Searching among crystals that contain titanium for a given band gap

Calculations with LDA in Quantum ESPRESSO are used to find which of 13 crystals that contain titanium has a band gap of 2.347 eV, within 0.100 eV. They are made for one candidate at a time.

The table below lists the formation energy of each candidate, as known from earlier calculations.

```
candidate	structure	formation energy (eV/atom)
TiRu3O8	C2/m	-1.860
TiRu2MoN2	P4mm	-0.079
HfTiPb2O6	Fm-3m	-2.751
TiRuO3	R3c	-2.387
TiGeO4	Cmmm	-2.733
TiInO3	R3c	-2.513
Ti5Nb3	Pm	0.088
Ti3SiC4	P-43m	-0.034
ZrHfTiN3	P3m1	-2.202
ZrTiGe2O6	I4mm	-2.523
Ti2SnPb3O9	Cmmm	-2.308
HfTiO4	Pmc2_1	-3.481
Ti3Pt	Pm-3n	-0.709
```

For crystals that contain titanium, previous results indicate that the formation energy and the band gap tend to move in opposite directions, those with a higher formation energy mostly having a smaller band gap. We use this to pick candidates.

1. For HfTiO4, the first candidate, the calculation gives a band gap of 2.838 eV.
2. To bring the value down, we move to a higher formation energy and take HfTiPb2O6, at -2.751 eV/atom. The calculation gives 2.389 eV.

This crystal satisfies the search, which ends here after two runs.